The task is to find the pressure at which the volume per atom of TaInAg2O5 (P4mm) reaches 12.615 Å³, within 0.080 Å³. Calculations with PET-OMAD-S in UPET answer this. Calculations are available only at 0, 5, 10 and 15 GPa.

Run 1 is at 0 GPa and gives 14.254 Å³. A result that is too high calls for a change of setting. The change is chosen because pressure lowers the volume per atom. 10 GPa is taken next. It yields 13.077 Å³. A straight line through the last two runs reaches the target at about 13.9 GPa. The nearest available setting is 15 GPa. It gives 12.605 Å³. This value is close enough to the target. The search is complete.